For TiN (rock salt), we look for the share of Ti replaced by Zr that gives an entropy at 298 K of 16.7 J/(K·mol of atoms) (within 0.2 J/(K·mol of atoms)). Calculations with PET-OMAD-S in UPET will tell us. Keep in mind that we cannot pick any setting we like. Runs exist for 0, 25, 50, 75 and 100 % and nothing else.

We begin with a run at 50 %. It returns 17.8 J/(K·mol of atoms).
We are too high, and one point says nothing about the slope. Next we run at 75 %, and get 18.7 J/(K·mol of atoms).
Fit a straight line to the last two points. The target falls at roughly 19 %. So we run at 25 %, the nearest setting. We get 16.8 J/(K·mol of atoms).
That is within the tolerance, so the search ends.